Search over pressure for a target mean nearest-neighbour distance of TiC (rock salt)

Runs with GFN1-xTB in tblite 0.8.0 were carried out on TiC (rock salt) to find the pressure that gives a mean nearest-neighbour distance of 2.130 Å, within 0.001 Å. The runs are limited to 0, 2, 4 and 8 GPa, and no other settings can be calculated.

A first run was made at 2 GPa, giving 2.135 Å. With the value so far being too high, the search is moved towards 4 GPa, because pressure usually brings the atoms closer together. This run gives 2.130 Å. This agrees with the target of 2.130 Å within the tolerance. The search is therefore completed, after two runs.